Calculations with PBEsol in VASP 6.6.1, made for one candidate at a time, are used to identify which of 12 crystals that contain scandium has a refractive index at 193 nm of 1.963, within 0.030. Earlier calculations give the band gap of each candidate, as listed below.

| candidate | band gap (eV) |
|---|---|
| Sc2In2P3F3 (C2) | 0.36 |
| Sc3Ga5N8 (I-4m2) | 2.10 |
| ScB3N4 (P-43m) | 2.78 |
| ScTaSn2O6 (Fm-3m) | 1.78 |
| ScAl2Ag3O6 (C2/m) | 1.68 |
| ScGa3N4 (P-43m) | 2.36 |
| YScC3N6 (Cm) | 2.01 |
| ScCuS2 (I-42d) | 1.09 |
| Sc2CuAgS4 (P222_1) | 1.25 |
| ScInAg2S4 (P2/m) | 0.82 |
| ScN (zinc blende) | 2.35 |
| ScCuS2 (P-4m2) | 1.27 |

For crystals that contain scandium, earlier results indicate that the refractive index at 193 nm is mostly higher where the band gap is larger. This trend guides the choice.

The first candidate is ScCuS2 (P-4m2), with a calculated refractive index at 193 nm of 1.766. This is too low, so a crystal with a larger band gap comes next: ScAl2Ag3O6, whose band gap is 1.68 eV. It gives 1.380. With ScAl2Ag3O6, the value moves away from the target despite the rule of thumb, so the band gap cannot be all that counts. The search proceeds. Because the last result is too low, ScGa3N4 is chosen next for its larger band gap, 2.36 eV. It yields 2.198. Joining the last two results by a straight line gives a band gap of roughly 2.16 eV for the target. With a band gap of 2.10 eV, Sc3Ga5N8 is the closest of those left, and its result is 1.962. This crystal is therefore the one sought, and the search ends.